The task is to find the biaxial strain in the (010) plane that gives Nb2WMoSe8 (Pmm2) a volume per atom of 21.05 Å³, to within 0.04 Å³. The volume per atom is calculated with r2SCAN+D3(BJ) in VASP 6.6.1. Only the settings -1, -0.5, 0, +0.5 and +1 % can be computed.

The first run, at 0 %, gives 21.21 Å³.

At this stage the value is too high. Because stretching a crystal usually gives it more volume, the search moves to -0.5 %. The result is 21.02 Å³.

This meets the target of 21.05 Å³ within the tolerance. The search stops after two runs.

Interpolation puts the setting for exactly 21.05 Å³ at about -0.421 %.